**Finding the right biaxial strain in the (110) plane for a target Fermi velocity of ZrNbN2 (P4/mmm)**

The question here: at what biaxial strain in the (110) plane does the Fermi velocity of ZrNbN2 (P4/mmm) reach 8.152 ×10⁵ m/s, within 0.030 ×10⁵ m/s? We answer it with PBE calculations in VASP 6.6.1. Keep in mind that the runs are limited to -3.6, -2.4, -1.2 and 0 %.

We start at −2.4 % and get 8.409 ×10⁵ m/s. This lies above the target. To see which way the value moves, we run at −3.6 % as well and get 8.544 ×10⁵ m/s.

A straight line through the last two runs reaches the target at about −0.1 %. The nearest available setting is 0 %, and it gives 7.905 ×10⁵ m/s. A linear estimate from the last two points puts the target near −1.4 %, so we run at −1.2 %, the closest setting, and get 8.142 ×10⁵ m/s. That is within the tolerance, so the search ends here after four runs.